This section searches 10 crystals of space group Pm that contain sulfur for one whose formation energy equals −0.46 eV/atom, allowing a deviation of 0.02 eV/atom. Each candidate is calculated separately in CP2K 2026.2 with rev-vdW-DF2. The mean atomic mass of each candidate is already known and is listed in the following table.

```
candidate     mean atomic mass (u)
TiWMo2S8                      56.7
HfTiSn2Se3S5                  71.7
Sn2Se3S                       84.4
WMo3Te4Se3S                  104.3
ReMoS4                        68.4
Ta3WTe7S                     137.7
GePbSeS                       97.7
ReSeS                         99.1
Ti2Sn2Se3S5                   60.9
NbW3S8                        75.1
```

The choice of candidates draws on earlier results for crystals of space group Pm that contain sulfur, which indicate that a higher mean atomic mass mostly goes together with a higher formation energy.

The first candidate is WMo3Te4Se3S, with a formation energy of −0.41 eV/atom. To lower the result, a candidate with a lower mean atomic mass is selected, namely GePbSeS (97.7 u). It yields −0.46 eV/atom. With this result, the crystal sought has been found, the target of −0.46 eV/atom having been met after two runs.